### Biaxial strain in the (001) plane as a control on the density of HfO2 (P4_2/nmc)

This search targets a density of 11.05 g/cm³, within 0.03 g/cm³, for HfO2 (P4_2/nmc). The variable is the biaxial strain in the (001) plane, and PET-OMAD-S calculations in UPET supply each value. We restrict the runs to -3, -2, -1 and 0 %, and no intermediate settings are computed.

We begin at 0 % and obtain 10.72 g/cm³. The current result is too low, and stretching a crystal usually lowers its density. The next run therefore uses -2 % and yields 11.06 g/cm³. The value now falls within the tolerance, which ends the search after two runs.